Using PBEsol in the unnamed plane-wave code, we search for the pressure that gives CuPt (R-3m) a c-axis phonon-limited resistivity at 300 K of 4.08 μΩ cm, within a tolerance of 0.05 μΩ cm. In this set of calculations, runs are possible at 0, 5, 10, 15 and 20 GPa and nowhere in between.

A first run at 0 GPa comes out at 4.88 μΩ cm. We started at the edge of the range and landed too high. From here the search can only go one way, so we try 10 GPa. This gives 4.28 μΩ cm. The last two runs, joined by a straight line, point to roughly 13.3 GPa. We take 15 GPa, the nearest option, which gives 4.05 μΩ cm. That meets the target, so we stop after three runs.

The table below lists all the runs described above, in the order they were made.

| pressure (GPa) | c-axis phonon-limited resistivity at 300 K (μΩ cm) |
|---|---|
| 0 | 4.88 |
| 10 | 4.28 |
| 15 | 4.05 |